**Determination of the strain along [11-20] under uniaxial stress at which YAgGe (P-62m) attains a specified mean nearest-neighbour distance**

This entry documents a search for the strain along [11-20] under uniaxial stress at which YAgGe (P-62m) attains a mean nearest-neighbour distance of 2.7651 Å (tolerance 0.0020 Å), using PBEsol in VASP. The search is restricted to the computed settings, namely -3, -2, -1 and 0 %.

At 0 %, the initial calculation yields 2.7783 Å. As stretching a crystal usually moves its atoms apart, and the value obtained so far was too high, the search continued with −1 %. The result was 2.7651 Å. This value lies within the tolerance of the target, and the search stops after two runs.